The lattice parameter c of Au2O3 (Fdd2) as a function of share of O replaced by N

The task is to find the share of O replaced by N that brings the lattice parameter c of Au2O3 (Fdd2) to 4.0500 Å within 0.0004 Å. To this end, calculations were performed with PBE in VASP 6.6.1. The runs are restricted to 0, 5.56, 8.33 and 16.67 %, and no other settings are available.

The initial run was made at 16.67 % and produced 4.0555 Å. The first run used the setting at one end of the range, and its value came out too high. That leaves only the settings on one side, so 8.33 % is tried next. It gives 4.0516 Å. A linear estimate from the last two results places the target at about 4.9 %. The run was made at 5.56 %, the closest setting available, and yielded 4.0500 Å. This value agrees with the target of 4.0500 Å within the tolerance, and the search ends here.